I want to know at which strain along [001] under uniaxial stress the volume per atom of SrSe (rock salt) reaches 29.594 Å³, within 0.030 Å³. I answer this with PET-OMAD-S calculations in UPET. The available runs cover -0.75, 0, +0.75 and +1.5 % and nothing in between.

My first calculation is at 0 %. It gives 29.750 Å³.
With the value too high, I used what is known from physics: stretching a crystal usually gives it more volume. That pointed me to -0.75 %, and the run gave 29.573 Å³.
That is close enough, so no further runs were needed.
Between the runs, the interpolated setting for exactly 29.594 Å³ is about -0.661 %.